## Screening crystals that contain chlorine by band gap: a guide for beginners

The task is to pick out, from 10 crystals that contain chlorine, one that has a band gap of 5.57 eV within 0.20 eV. We calculate the band gap for a single candidate at a time with LDA, run in Elk. For these calculations we started from crystal structures that had been relaxed with r2SCAN+D3(BJ).

The table below gives the mean atomic mass of each candidate, a value we already know before the search begins.

\begin{tabular}{lrr}
\hline
candidate & structure & mean atomic mass (u) \\
\hline
ScCl3 & R-3 & 37.83 \\
SnCl4 & P-43m & 52.10 \\
LaCl & R-3m & 87.18 \\
LiCl & I4/mmm & 21.20 \\
LiCl & rock salt & 21.20 \\
HfCl3 & P6\_3/mcm & 71.21 \\
YCl & CsCl type & 62.18 \\
ScCl & R-3m & 40.20 \\
Hg3Bi2S2Cl8 & C2/m & 91.16 \\
YCl & P-3m1 & 62.18 \\
\hline
\end{tabular}

A helpful pattern comes from earlier results for crystals that contain chlorine: when the mean atomic mass is higher, the band gap is mostly smaller. We use this to decide where to look.

Our first choice is ScCl3. Its band gap turns out to be 3.48 eV. To bring the value up toward the target, we pick a crystal with a lower mean atomic mass, namely LiCl (I4/mmm) with 21.20 u. It yields 5.43 eV. So this is the crystal we were looking for, with a result close enough to 5.57 eV. The search took two runs.